Among 14 crystals that contain tin, which one has an effective hole mass of 0.653 mₑ, within 0.100 mₑ? rev-vdW-DF2 calculations in VASP 6.6.1 are run for one candidate at a time. Known band gap, taken from earlier calculations, per candidate:

```json
[
  {"candidate": "Sn3Se5S", "structure": "P31m", "band gap (eV)": 0.436},
  {"candidate": "MgGe2Sn3O6", "structure": "P4mm", "band gap (eV)": 1.368},
  {"candidate": "GeSn7O8", "structure": "Cm", "band gap (eV)": 1.300},
  {"candidate": "Ge6Sn2Se7S", "structure": "Cm", "band gap (eV)": 0.589},
  {"candidate": "SnBi4Te7", "structure": "P-3m1", "band gap (eV)": 0.306},
  {"candidate": "ZrSnSe3S", "structure": "P3m1", "band gap (eV)": 0.413},
  {"candidate": "HfSnS4", "structure": "P3m1", "band gap (eV)": 1.047},
  {"candidate": "Sn3Se2S4", "structure": "Cm", "band gap (eV)": 0.689},
  {"candidate": "Sn3Bi6Te11Se", "structure": "Cm", "band gap (eV)": 0.378},
  {"candidate": "Sn3O4", "structure": "P2_1/c", "band gap (eV)": 2.044},
  {"candidate": "PtSnS4", "structure": "P-3m1", "band gap (eV)": 0.579},
  {"candidate": "SnPbTeS", "structure": "Pmn2_1", "band gap (eV)": 0.301},
  {"candidate": "Ca3SnBr8", "structure": "P3m1", "band gap (eV)": 2.289},
  {"candidate": "GeSnS4", "structure": "P-3m1", "band gap (eV)": 0.546}
]
```

Among crystals that contain tin, those with a larger band gap mostly have a larger effective hole mass. The search uses this.

First candidate: GeSnS4, with 0.907 mₑ.

That is too high. So the next candidate has a smaller band gap: Sn3Bi6Te11Se, with 0.378 eV. It gives 0.097 mₑ.

By a straight line through the two latest results, the target lies near a band gap of 0.493 eV. Sn3Se5S is closest among the rest, at 0.436 eV, and gives 0.642 mₑ.

That matches 0.653 mₑ. Search done after three runs.